To find which of 10 crystals that contain germanium reaches a maximum zone-centre phonon frequency without LO shift of 243 cm⁻¹ within 20 cm⁻¹, the candidates are calculated one after another with MACE at the MACE-MPA-0 level.

As a starting point, the volume per atom of every candidate is available from earlier calculations, and these values are given in the following table.

| candidate | volume per atom (Å³) |
|---|---|
| Co3Pd3Si2Ge (P-6) | 12.933 |
| SiGe2SnO8 (Pmmm) | 10.043 |
| ZrSi2GeO8 (Pm) | 9.663 |
| ZnCdGe2O4 (Pm) | 14.998 |
| HgGeH2O4 (Pmc2_1) | 10.262 |
| GeSnS2 (Cm) | 23.236 |
| Si8Ge3Sn (P3m1) | 22.298 |
| Ni6Si2Ge (P-62m) | 11.308 |
| SiGe6O8 (P6_3mc) | 16.098 |
| MnCo2Ge (Heusler) | 11.801 |

The choice of candidates was guided by earlier results for crystals that contain germanium, in which a larger volume per atom is mostly accompanied by a lower maximum zone-centre phonon frequency without LO shift.

ZrSi2GeO8 is taken as the first candidate and yields 856 cm⁻¹.

The value lies above the target, which points to a candidate whose volume per atom is larger. For Co3Pd3Si2Ge, with 12.933 Å³, the result is 353 cm⁻¹.

Drawing a straight line through the two most recent results places the target at a volume per atom of roughly 13.648 Å³, which leads to ZnCdGe2O4 (14.998 Å³) and a result of 500 cm⁻¹.

The result for ZnCdGe2O4 has moved away from the target, contrary to the rule of thumb, so the volume per atom is evidently not all that matters. Because the last value is too high, Si8Ge3Sn is chosen next for its larger volume per atom of 22.298 Å³, yielding 414 cm⁻¹.

As the result exceeds the target, the search turns to a crystal with a larger volume per atom, namely GeSnS2 (23.236 Å³), and obtains 245 cm⁻¹.

The crystal thus satisfies the requirement, and the search concluded after five runs.